### Picking a crystal by its minimum direct gap from among crystals of four elements

My aim was a crystal with a minimum direct gap of 0.73 eV, within 0.10 eV, chosen from 10 crystals of four elements. I calculated each candidate's minimum direct gap in turn with optB88-vdW in CP2K 2026.2. The atomic positions and cells had been relaxed with PBEsol before I ran these calculations.

Here is the mean atomic mass of each candidate, known in advance:

```
candidate    structure  mean atomic mass (u)
ZrPbSeO2        P4/mmm                 81.88
Ba2ZrTiO6        Fm-3m                 50.97
Ga5SbAs2P2       I-4m2                 68.22
Mg2Zn3Se2S3        R3m                 49.89
Li6HS2Br            C2                 18.67
Zn5TeSe2S2        Imm2                 67.66
Ba2HfTiO6       P4/mmm                 59.70
LaMg2TaO6          R-3                 46.45
Li6HS2Cl            C2                 14.22
Li6HS2I             C2                 23.37
```

To pick the next candidate, I leaned on a pattern seen in earlier results for crystals of four elements: where the mean atomic mass is higher, the minimum direct gap is mostly smaller.

First up is Ba2ZrTiO6, with a minimum direct gap of 2.34 eV.

The value is too high, so the next candidate has a higher mean atomic mass: Ga5SbAs2P2, at 68.22 u, giving 0.41 eV.

The linear estimate from the last two results is a mean atomic mass of about 65.36 u. Zn5TeSe2S2, with 67.66 u, is nearest among those left and gives 1.08 eV.

After three runs, the search ends without a match. Going by the results so far and the rule I used to steer the search, the crystal I was after should have a mean atomic mass between 67.66 u and 68.22 u. Yet none of the candidates I had not tried falls in that range. The closest I came was Ga5SbAs2P2, at 0.41 eV.